In this example, runs with G0W0@PBE in VASP are made at different settings of biaxial strain in the (001) plane until the minimum direct gap of SiSnC2 (P-4m2) lies within 0.01 eV of 2.50 eV. The crystal structures were relaxed beforehand with PBE. The setting can take only the values 0, +0.8, +1.6 and +2.4 %, and each run uses one of these.

The search starts at 0 %. The result there is 2.60 eV.

An extreme setting was used first, and the value it produced is above the target. Because no setting lies further out, the search proceeds inward to +1.6 %, which gives 2.53 eV.

A linear estimate gives about +2.29 %. The next run uses the nearest available setting, +2.4 %, and yields 2.50 eV.

This meets the target of 2.50 eV within the tolerance. The search is complete.